# Selecting one of the fluorine vacancies by its defect formation energy

The defect formation energy is to be calculated with SevenNet-l3i5+D3(BJ) in SevenNet 0.13.0, one crystal at a time, until one of 12 fluorine vacancies is found with a value of 6.8 eV, within 0.2 eV. The table below summarises the outward shift of the neighbours for each candidate, taken from earlier calculations.

\begin{tabular}{lrrr}
\hline
candidate & crystal structure & defect & mean outward shift of neighbours (Å) \\
\hline
LiPF6 & R-3 & F vacancy, +3\% biaxial strain in the (0001) plane, cell of 31 atoms & 0.092 \\
BaF2 & fluorite & F vacancy, cell of 23 atoms & 0.062 \\
RbAsF6 & R-3 & F vacancy, cell of 23 atoms & 0.012 \\
Mg3ZnF8 & Immm & F vacancy (site 1 of 3), cell of 35 atoms & 0.189 \\
Rb2CaZnF6 & P4/mmm & F vacancy (next to 1 Zn), cell of 29 atoms & -0.009 \\
Cs2HfF6 & P-3m1 & F vacancy, cell of 26 atoms & 0.215 \\
SrF2 & fluorite & F vacancy, cell of 23 atoms & 0.060 \\
Cs2LiGaF6 & P-3m1 & F vacancy, cell of 29 atoms & 0.139 \\
BaPbF6 & R-3m & F vacancy, +1.6\% biaxial strain in the (0001) plane, cell of 23 atoms & -0.035 \\
BaSrF4 & R-3m & F vacancy (4-fold site), cell of 23 atoms & 0.033 \\
AgHF2 & R-3m & F vacancy, cell of 51 atoms & -0.041 \\
BaClF & P4/nmm & F vacancy, cell of 23 atoms & 0.103 \\
\hline
\end{tabular}

A guide for the search comes from earlier results for fluorine vacancies. Within this group, a larger outward shift of the neighbours mostly goes with a higher defect formation energy. The first run is for the F vacancy in AgHF2 and gives 3.5 eV. Because the last result falls short of the target, the F vacancy in LiPF6 is taken next for its larger outward shift of the neighbours of 0.092 Å. Its result is 4.1 eV. The value is too low, so the search turns to a larger outward shift of the neighbours: the F vacancy in Mg3ZnF8, at 0.189 Å, gives 6.7 eV. This value satisfies the tolerance, and the search among the crystals stops with this one.